Searching cerium-doped crystals for a wanted change in volume per atom

The task here is to pick out, from 9 cerium-doped crystals, one with a change in volume per atom of 6.1 % to within 0.3 %. The change in volume per atom is calculated one crystal after another, using PBEsol in VASP. Earlier calculations give the distance to the site's neighbours of every candidate, listed below.

| candidate | crystal structure | defect | mean distance to neighbours (Å) |
|---|---|---|---|
| Si5GeN8 | I-4 | Ce-doped, cell of 28 atoms | 2.20 |
| MoN | P6_3/mmc | Ce-doped, cell of 32 atoms | 2.34 |
| Al2O3 | R-3c | Ce-doped, cell of 40 atoms | 2.31 |
| Ge3N4 | P6_3/m | Ce-doped, cell of 28 atoms | 2.14 |
| LaRh2B2C | I4/mmm | Ce-doped, cell of 30 atoms | 2.63 |
| Si3N4 | P31c | Ce-doped, cell of 28 atoms | 2.16 |
| Al3GaO6 | R3 | Ce-doped, cell of 40 atoms | 2.32 |
| La2Zr2O7 | Fd-3m | Ce-doped, cell of 44 atoms | 2.52 |
| Si2GeN4 | Cc | Ce-doped, cell of 28 atoms | 2.20 |

Earlier results for cerium-doped crystals show that those with a larger distance to the site's neighbours mostly have a smaller change in volume per atom. That guides which candidate to try. Starting with Ce-doped Al2O3, the calculated change in volume per atom is 4.7 %. The result is below the target, so the next candidate should have a smaller distance to the site's neighbours. Ce-doped Si5GeN8 has 2.20 Å and comes out at 6.0 %. That matches the target of 6.1 %, and the search is done after two runs.